**Finding the pressure that gives VAl3 (I4/mmm) the wanted lattice parameter a**

The question here is which pressure gives VAl3 (I4/mmm) a lattice parameter a of 3.713 Å, within 0.005 Å, and we settled it with r2SCAN calculations in VASP 6.6.1. The available runs are restricted to 0, 3, 6 and 12 GPa, and intermediate settings were not computed.

We started at 0 GPa, which gives 3.742 Å. Given that pressure usually shortens the lattice parameters, a value that is too high points toward 3 GPa, and the run there gave 3.715 Å. This lies within the tolerance around the target of 3.713 Å, so the search ends after two runs.